Which of 12 crystals that contain mercury has a formation energy of −0.525 eV/atom, within 0.030 eV/atom? The formation energy is calculated with r2SCAN in the unnamed code, one candidate at a time.

The mean atomic mass of each candidate is known beforehand. The values are:

```
candidate             mean atomic mass (u)
Cd3Hg3TeSe2S3 (P31m)                110.06
Hg2SeS (P3m1)                       128.05
Ga2HgSn (Cm)                        114.69
Mg2CdHg3S6 (Cm)                      79.60
Cd2Hg3Te3Se2 (Cm)                   136.73
Ca2MgHg3O6 (C2/m)                    66.85
In2HgTe4 (Ama2)                     134.38
BeHg2S3 (Imm2)                       84.40
Li4Mg3Hg (Im-3m)                     37.66
Zn3Hg2SeS4 (R3m)                     80.45
Zn5HgSe2S4 (Cm)                      67.81
K2ZnHgAs2 (P-6m2)                    82.33
```

Earlier results for crystals that contain mercury show that those with a higher mean atomic mass mostly have a higher formation energy. This guides the choice of candidates.

For Ca2MgHg3O6, chosen first, the result is −1.828 eV/atom. The value is too low. Moving to a higher mean atomic mass, we calculate Cd2Hg3Te3Se2, whose mean atomic mass is 136.73 u, and obtain −0.385 eV/atom. A linear estimate places the target near a mean atomic mass of 129.95 u. The next candidate is Hg2SeS (128.05 u), the closest of those remaining, with a result of −0.233 eV/atom. Against the rule of thumb, Hg2SeS lies further from the target than the previous candidate. Factors other than the mean atomic mass also play a part. The search continues. A candidate with a lower mean atomic mass should bring the value down. The next one is Ga2HgSn, whose mean atomic mass is 114.69 u, and it gives 0.136 eV/atom. The rule of thumb fails for Ga2HgSn, whose result moved away from the target. The mean atomic mass is a guide, not a complete description, and further candidates are needed. A candidate with a lower mean atomic mass should bring the value down. The next one is Zn5HgSe2S4, whose mean atomic mass is 67.81 u, and it gives −0.806 eV/atom. From a linear estimate, the target corresponds to a mean atomic mass of roughly 81.79 u. We therefore calculate K2ZnHgAs2, whose mean atomic mass of 82.33 u is nearest to this, and obtain −0.500 eV/atom. Since this value is within the tolerance of the target, the crystal is the one sought, found after six runs.